Here the goal is an effective electron mass of 0.893 mₑ for Ba3ZrTi2O9 (Pmm2), within 0.004 mₑ, and the setting to vary is biaxial strain in the (010) plane. All runs use r2SCAN in VASP 6.6.1. The available runs are at 0, +1, +2 and +3 %, and computing at any other setting was not possible.

I began at 0 % and got 0.813 mₑ. With the first run at the end of the range already too low, the search could only move one way. Running +2 % gave 0.857 mₑ. Drawing a straight line through the last two points puts the target near +3.6 %. At +3 %, the closest setting available, the result is 0.895 mₑ. With that, the target is met within tolerance and no further runs are needed.